Minimum direct gap across crystals that contain nitrogen: finding a match to the target

Among 8 crystals that contain nitrogen, I looked for one with a minimum direct gap of 3.2 eV (within 0.2 eV), calculating the candidates one after another with mBJ in VASP. These calculations start from structures that had already been relaxed with PBE. The mean atomic mass is already known for every candidate and is listed below.

```json
[
  {"candidate": "YInBN3", "structure": "I4mm", "mean atomic mass (u)": 43},
  {"candidate": "Al4GaInN6", "structure": "Cm", "mean atomic mass (u)": 31},
  {"candidate": "Si3N4", "structure": "P6_3/m", "mean atomic mass (u)": 20},
  {"candidate": "YAl2N3", "structure": "Immm", "mean atomic mass (u)": 31},
  {"candidate": "SiGeN2O", "structure": "Cm", "mean atomic mass (u)": 29},
  {"candidate": "Mg4Hf2SiSnN8", "structure": "P1", "mean atomic mass (u)": 45},
  {"candidate": "Hf3Si3N8", "structure": "P-6", "mean atomic mass (u)": 52},
  {"candidate": "GaIn4N5", "structure": "R3m", "mean atomic mass (u)": 60}
]
```

In earlier results for crystals that contain nitrogen, those with a higher mean atomic mass have mostly had a smaller minimum direct gap, and this guides the choice here.

The search begins with GaIn4N5, for which the minimum direct gap is 0.7 eV.

Being too low, this calls for a candidate with a mean atomic mass that is lower. YInBN3, at 43 u, gives 0.8 eV.

As the result lies below the target, the search continues with SiGeN2O, where the mean atomic mass is lower at 29 u, and obtains 4.8 eV.

That is too high, so the next candidate should have a mean atomic mass that is higher: Al4GaInN6, with 31 u. It gives 3.1 eV.

This is the crystal we were looking for, so the search stops here.